The question here is at which strain along [111] under uniaxial stress the density of EuOs4Sb12 (Im-3) reaches 9.33 g/cm³, within 0.01 g/cm³. I answered it with PBE calculations in the unnamed plane-wave code. I could run the calculations only at the following settings: 0, +1, +2 and +3 %.

A first run at +1 % resulted in 9.36 g/cm³. The last result was too high, and because stretching a crystal usually lowers its density, the following run used +3 %. It returned 9.29 g/cm³.

According to a linear estimate, the target lies at about +1.9 %. The run at +2 %, as close to this as the settings allow, gave 9.33 g/cm³. This falls within the tolerance, and the search was complete.

The runs described above are listed below in the order in which I carried them out.

```
strain (%)  density (g/cm³)
1                      9.36
3                      9.29
2                      9.33
```